**Adjusting biaxial strain in the (0001) plane to bring YBe2N2Cl (P-6m2) to a target density**

Question: at which biaxial strain in the (0001) plane does the density of YBe2N2Cl (P-6m2) reach 4.092 g/cm³, within 0.010 g/cm³? I answer it with PBE calculations in VASP. The settings available to me are -1.6, -0.8, 0, +0.8 and +1.6 %, and no others.

The first setting I try is +0.8 %. Result: 3.911 g/cm³. The last result is too low, and stretching a crystal usually lowers its density. I therefore chose -0.8 % as the next setting. Result: 4.032 g/cm³.

The linear estimate from the last two runs is about -1.59 %. Nearest setting available: -1.6 %. Result: 4.094 g/cm³. Close enough to 4.092 g/cm³. I stop the search after three runs.